Calculations with PBE in ABINIT are used to find, among 11 crystals that contain vanadium, one whose formation energy equals -2.07 eV/atom within 0.09 eV/atom. One candidate is calculated at a time. For every candidate, the mean atomic mass is available in advance, as shown here.

<table>
<tr><th>candidate</th><th>structure</th><th>mean atomic mass (u)</th></tr>
<tr><td>TaV2</td><td>cubic Laves</td><td>94</td></tr>
<tr><td>TaVMo</td><td>P3m1</td><td>109</td></tr>
<tr><td>VCrO3</td><td>R32</td><td>30</td></tr>
<tr><td>Zr2VB6</td><td>R-3m</td><td>33</td></tr>
<tr><td>MgV2O6</td><td>Fm-3m</td><td>25</td></tr>
<tr><td>TaV3</td><td>Fm-3m</td><td>83</td></tr>
<tr><td>HfV3O8</td><td>C2/m</td><td>38</td></tr>
<tr><td>Ti4VCN4</td><td>R3m</td><td>31</td></tr>
<tr><td>VInO4</td><td>Cmmm</td><td>38</td></tr>
<tr><td>ZrV2</td><td>cubic Laves</td><td>64</td></tr>
<tr><td>VW2N3</td><td>Pmn2_1</td><td>77</td></tr>
</table>

For crystals that contain vanadium, earlier results indicate that mean atomic mass and formation energy mostly rise together. Candidates with a higher mean atomic mass are therefore expected to have a higher formation energy. The first calculation, for TaV3, yields 0.04 eV/atom. As the result exceeds the target, the next candidate should have a lower mean atomic mass. MgV2O6, with 25 u, yields -2.08 eV/atom. This value lies within the tolerance, which identifies the crystal sought. The search stops after two runs.